Target: a band gap of 0.4 eV, within 0.1 eV, among 9 crystals that contain nitrogen. Each candidate is calculated in turn with LDA in ABINIT. Before the calculations, each structure was relaxed with PBE. The table lists the known mean atomic mass of every candidate.

| candidate | mean atomic mass (u) |
|---|---|
| HfN (zinc blende) | 96.2 |
| MgZn2N2 (P-3m1) | 36.6 |
| CaZn2N2 (P-3m1) | 39.8 |
| WMoBr2N2 (P-6m2) | 77.9 |
| Al2GaB2N5 (R3m) | 21.5 |
| SrZn2N2 (P-3m1) | 49.3 |
| YSc2InN4 (I-4m2) | 43.7 |
| GaN (zinc blende) | 41.9 |
| YIn3N4 (Cmmm) | 61.2 |

Earlier results for crystals that contain nitrogen show that those with a higher mean atomic mass mostly have a smaller band gap, which guides the choice.

The search begins with WMoBr2N2, at 0.0 eV. This is too low, so a crystal with a lower mean atomic mass is next: YIn3N4, at 61.2 u. It gives 0.0 eV. The result is too low. Next is SrZn2N2, whose mean atomic mass is lower (49.3 u), giving 0.4 eV. This lies within tolerance, so this crystal is the one sought.